The question here is at which biaxial strain in the (001) plane the volume per atom of Ba2HfTiO6 (Pmm2) reaches 14.617 Å³, within 0.030 Å³. Calculations with MACE-MPA-0 in MACE 0.3.16 answer it. Keep in mind that we can only run the calculations at -1.2, 0, +1.2 and +2.4 %, so the answer has to be one of those settings.

The first run, at 0 %, gives 14.186 Å³. The current result is too low, and stretching a crystal usually gives it more volume. Putting those two together, the next setting to try was +1.2 %. It gave 14.395 Å³.

The last two points, joined by a straight line, hit the target at about +2.5 %. The nearest setting to that is +2.4 %, which comes out at 14.614 Å³. That is close enough to 14.617 Å³, so no further runs were needed.